# Searching crystals of space group Imma for a wanted Young's modulus

Which of 13 crystals of space group Imma has a Young's modulus of 118.31 GPa, within 6.00 GPa? I calculated the Young's modulus for one candidate at a time, using SevenNet-0 in SevenNet.

Below is the formation energy of each candidate, taken from earlier calculations.

```
candidate	formation energy (eV/atom)
ZnCdSnO4	-1.412
Zr2CO	-1.714
SrCuPt	-0.523
ZrVMn	-0.152
AlInO3	-2.223
ScAlO3	-3.234
TiTaAl4	-0.409
HfCrW	-0.238
MgZnSnO4	-1.906
WMoSi4	-0.494
YAlO3	-3.324
LaAlO3	-3.344
ZnGeSnO4	-1.262
```

Among crystals of space group Imma, a higher formation energy has mostly gone with a lower Young's modulus in earlier results. That guided the choice here.

First candidate: Zr2CO, giving 225.53 GPa. Too high. I moved to a higher formation energy with ZrVMn (-0.152 eV/atom), which gives 49.50 GPa. A straight line through the last two results puts the target at a formation energy of about -0.763 eV/atom. Of those left, SrCuPt comes nearest (-0.523 eV/atom), and it gives 81.22 GPa. The linear estimate from the last two results is a formation energy of about -0.957 eV/atom. The closest remaining candidate is ZnGeSnO4, at -1.262 eV/atom, giving 99.83 GPa. That is too low, so the next candidate has a lower formation energy: ZnCdSnO4, at -1.412 eV/atom. It gives 117.74 GPa. This is the crystal in question. The search is finished after five runs.